At which share of Sb replaced by P does the volume per atom of Al3Ga2Sb3As2 (Cm) reach 22.061 Å³, within 0.300 Å³? Calculations with PBE in VASP answer this. Calculations are available only at 0, 33.3, 66.7 and 100 %.

The search starts at 66.7 %, which gives 23.620 Å³. Too high, but a single run gives no direction. A second run at 33.3 % gives 25.485 Å³.

Through the last two results, a straight line meets the target at about 95 %, so the next run is at 100 %. It gives 21.920 Å³. At 100 %, with 21.920 Å³, the target of 22.061 Å³ is met after three runs.

All runs described above are collected here in order.

| share replaced (%) | volume per atom (Å³) |
|---|---|
| 66.7 | 23.620 |
| 33.3 | 25.485 |
| 100 | 21.920 |